Calculations with WC in Quantum ESPRESSO 7.5 are used to find the biaxial strain in the (111) plane that gives BaF2 (fluorite) a volume per atom of 18.94 Å³, with a tolerance of 0.03 Å³. Runs are available at -3, -2, -1 and 0 % and at no intermediate or further settings.

The first run, at −1 %, gives 19.38 Å³. The result so far is too high. Since stretching a crystal usually gives it more volume, the next run used −2 %, which gave 19.17 Å³. A linear estimate based on the last two runs gives −3.1 %. This is rounded to the nearest available setting, −3 %, which gives 18.96 Å³. The result is within the tolerance, which ends the search. In total, three runs were needed.